This workflow looks for the biaxial strain in the (0001) plane that brings the volume per atom of Si3N4 (P31c) to 11.169 Å³, allowing a deviation of 0.020 Å³, and answers the question with SevenNet-l3i5 calculations in SevenNet 0.13.0. The available settings are 0, +1, +2 and +3 %, and runs at any other setting are not possible.

The search begins at 0 %, where the calculation gives 10.672 Å³. The value obtained so far is too low. Because stretching a crystal usually gives it more volume, the search moves to +2 %, which gives 10.995 Å³. From the last two points, a linear estimate places the target at roughly +3.1 %. The run at +3 %, the closest setting on offer, returns 11.157 Å³. With this, the target of 11.169 Å³ is met within the tolerance, and no further runs are needed.